Runs with r2SCAN in VASP determine the pressure at which Ge3PbTe4 (R3m) has a minimum direct gap of 0.72 eV, within 0.02 eV. Runs are possible at 0, 1, 2 and 3 GPa only.

At 0 GPa, the first calculation gives 0.99 eV.

The first result, from a setting at the end of the range, lies above the target. The remaining settings all lie on one side, and the search picks 2 GPa from them. This run returns 0.72 eV.

The value falls within the tolerance of the target, which ends the search.